A target refractive index at 589 nm among crystals that contain antimony

Our search covers 10 crystals that contain antimony. The target is a refractive index at 589 nm of 3.7 with a tolerance of 0.1. Each step is one calculation with r2SCAN in VASP 6.6.1.

Before we begin, it helps to see what is known. Earlier calculations give the following band gaps for the candidates.

```
candidate,structure,band gap (eV)
Ba2BiSbO6,R-3,2.302
BaHfSb2O8,P-3m1,3.101
Lu3ScSb4,Pm-3m,0.000
GaBSbAs,Pmm2,0.000
TlSbF8,Amm2,1.864
AlGaSbAs,Pmm2,0.446
CaMg2SbN,P4/mmm,0.465
GaInSbAs,Pmm2,0.000
In3SbAsP,Pm,0.000
ZnIn2SnSb4,Amm2,0.000
```

For crystals that contain antimony, earlier results suggest a pattern. Where the band gap is larger, the refractive index at 589 nm is mostly lower. We let this guide the search.

Our first calculation is for TlSbF8. The refractive index at 589 nm is 1.7.

That is too low, so next we pick a crystal with a smaller band gap: Lu3ScSb4, at 0.000 eV. It gives 3.7.

This crystal meets the target of 3.7. The search took two runs.